The search concerns 12 crystals that contain zirconium, of which one with a mean nearest-neighbour distance of 2.868 Å (within 0.030 Å) is wanted. Each mean nearest-neighbour distance is calculated separately with MACE-MPA-0 in MACE 0.3.16. Known values of the mean atomic mass are given for all candidates in the following table.

| candidate | structure | mean atomic mass (u) |
|---|---|---|
| Zr5C2N3 | I4/mmm | 52.2 |
| ZrHf2SiO8 | R3m | 50.4 |
| Zr2TiNbSi4 | Pmm2 | 54.4 |
| ZrHfNb2O8 | P422 | 48.6 |
| Zr5Se3S | Cm | 80.6 |
| ZrVSe4 | Pc | 76.3 |
| Zr3HfNb2N6 | P3m1 | 60.2 |
| Zr2TiVSi4 | Pmm2 | 49.2 |
| Zr3SnO8 | Pm-3m | 43.4 |
| ZrHfNb2W2 | Pmma | 137.2 |
| Zr3HfS8 | I-42m | 59.1 |
| Zr4Al3Ga | Pmmm | 64.4 |

Earlier results for crystals that contain zirconium show that a higher mean atomic mass mostly goes with a larger mean nearest-neighbour distance. This is used to guide the choice.

For ZrHfNb2O8, taken first, the mean nearest-neighbour distance is found to be 2.028 Å. As the value is too low, ZrHfNb2W2 is calculated next, its mean atomic mass being higher at 137.2 u. The result is 2.879 Å. The target value of 2.868 Å is reached with this crystal, after two runs in total.